Locating a desired value of band gap among crystals that contain oxygen

Which of 8 crystals that contain oxygen comes to a band gap of 2.582 eV, within 0.030 eV, was determined through successive BLYP+D3 calculations in SIESTA, one candidate per run. Before the calculations, the structures were relaxed with r2SCAN.

The table below gives the known mean atomic mass of every candidate.

```
candidate           mean atomic mass (u)
Mg2ZnO3 (P-3m1)                     27.0
Mg2ZnO3 (P6_3/mmc)                  27.0
AlInO3 (R3c)                        38.0
Mg2ZnO3 (P-6m2)                     27.0
LuAl2InO6 (R3)                      44.0
CaCu2O4 (I4_1/a)                    33.0
CaZnO2 (R-3m)                       34.4
LuAlO3 (R3c)                        50.0
```

In earlier results for crystals that contain oxygen, the mean atomic mass and the band gap mostly rise together, and this relation guided which candidate came next.

1. The search begins with Mg2ZnO3 (P-6m2), which gives 2.176 eV.
2. As the value is below the target, CaCu2O4 is chosen next for its higher mean atomic mass of 33.0 u, and it gives 0.654 eV.
3. Against the general tendency, CaCu2O4 lies further from the target, indicating that other factors besides the mean atomic mass play a part. Since the value falls short of the target, the next candidate is LuAl2InO6, whose mean atomic mass is higher at 44.0 u. Its result is 2.990 eV.
4. As the value is above the target, AlInO3 is chosen next for its lower mean atomic mass of 38.0 u, and it gives 2.552 eV.

Its result meets the target of 2.582 eV within the tolerance, which identifies it as the crystal sought.